Selecting from crystals that contain zirconium by maximum atomic spin moment

Using PBE+D3(BJ) in GPAW, we calculate the maximum atomic spin moment of 12 crystals that contain zirconium one at a time until we find one that reaches 1.07 μB within 0.02 μB. Each candidate's mean nearest-neighbour distance is already available from earlier calculations, and the table below sets these values out.

```
candidate,structure,mean nearest-neighbour distance (Å)
ZrVS4,P-6m2,2.4674
Zr2HfVSe8,C2/m,2.5944
ZrHfVTe6,P3m1,2.8141
Zr3V2Se8S2,P3m1,2.5742
ZrVSe3S,P3m1,2.5453
Zr2VSnSe8,P-3m1,2.6466
ZrVAs2Cl2,Pm,2.4957
Zr2VTe3Se3,P3m1,2.6843
ZrVSe2S2,P-3m1,2.5287
ZrV2Se5S,P3m1,2.5247
Zr3VS8,P2/m,2.4868
ZrReTe2S2,P-6m2,2.6318
```

For crystals that contain zirconium, earlier results suggest that the mean nearest-neighbour distance and the maximum atomic spin moment tend to rise together: a larger mean nearest-neighbour distance mostly comes with a larger maximum atomic spin moment. This helps us choose among the candidates. We start with ZrVAs2Cl2, whose maximum atomic spin moment comes out as 0.97 μB. As the last result is too low, we pick ZrVSe2S2, whose mean nearest-neighbour distance of 2.5287 Å is larger, and find 1.16 μB. By a linear estimate from the last two results, the target should lie at a mean nearest-neighbour distance of about 2.5131 Å. The candidate left that comes nearest is ZrV2Se5S, with 2.5247 Å, and its result is 1.06 μB. That falls within the tolerance, so the search ends here with this crystal after three runs.